I looked for the share of Al replaced by In at which the bulk modulus of Zn2Al3GaO8 (R-3m) hits 175.3 GPa (tolerance 2.0 GPa), using MACE-MPA-0+D3(BJ) in MACE. Runs are only available at 0, 33.3, 66.7 and 100 %.

A first run at 0 % gives 195.8 GPa. The value from the first run, at the edge of the available settings, is too high. That leaves one direction only, and 66.7 % gives 164.2 GPa. A straight line through the last two runs reaches the target at about 43 %. The nearest available setting is 33.3 %, which gives 174.7 GPa. Close enough to 175.3 GPa, so that ends the search after three runs.